This section looks for the biaxial strain in the (010) plane that gives Ti2NiPtSi4 (Pm) a mean nearest-neighbour distance of 2.453 Å, within 0.001 Å. All runs use PBE in VASP 6.6.1. Calculations are available only at -0.5, 0, +0.5 and +1 %.

A first calculation at +0.5 % yields 2.458 Å. A result that is too high calls for a change of setting. The change is chosen because stretching a crystal usually moves its atoms apart. 0 % is taken next. It yields 2.453 Å. This value is close enough to the target. The search is complete.